Dependence of the minimum direct gap of Ge4S3O (Pm) on strain along [010] under uniaxial stress

At which strain along [010] under uniaxial stress does Ge4S3O (Pm) reach a minimum direct gap of 2.072 eV, within 0.009 eV? This is determined by calculations with HSE06@PBE in GPAW 26.7.0. Crystal structures were relaxed with rev-vdW-DF2 before these calculations. Calculations are available only at -2.4, -1.6, -0.8 and 0 %.

A first calculation at 0 % gives 1.895 eV. Result of the first run, at an extreme setting: too low. Settings on one side are therefore excluded, and -1.6 % is run next. It gives 2.009 eV. Fitting a straight line to the last two results puts the target near -2.48 %. The run at -2.4 %, the closest available setting, gives 2.074 eV. That lies within the tolerance, so no further runs are made.

For reference, the complete list of runs follows, ordered by time of execution.

<table>
<tr><th>strain (%)</th><th>minimum direct gap (eV)</th></tr>
<tr><td>0</td><td>1.895</td></tr>
<tr><td>-1.6</td><td>2.009</td></tr>
<tr><td>-2.4</td><td>2.074</td></tr>
</table>